# Co2Pt3Si10 (I4/mmm) and the biaxial strain in the (001) plane needed for a target density

At which biaxial strain in the (001) plane does the density of Co2Pt3Si10 (I4/mmm) reach 7.697 g/cm³, within 0.010 g/cm³? Calculations with PBEsol in VASP answer this. Only the settings -2.4, -1.2, 0, +1.2 and +2.4 % are available for calculation.

A first calculation at 0 % yields 7.554 g/cm³. The current value is too low. It is known that stretching a crystal usually lowers its density, so the search shifts to -1.2 % and finds 7.622 g/cm³. A linear estimate from the last two results points to about -2.5 %. We run the closest setting, -2.4 %, and get 7.693 g/cm³. That meets the target of 7.697 g/cm³ within the tolerance, so no further runs are needed.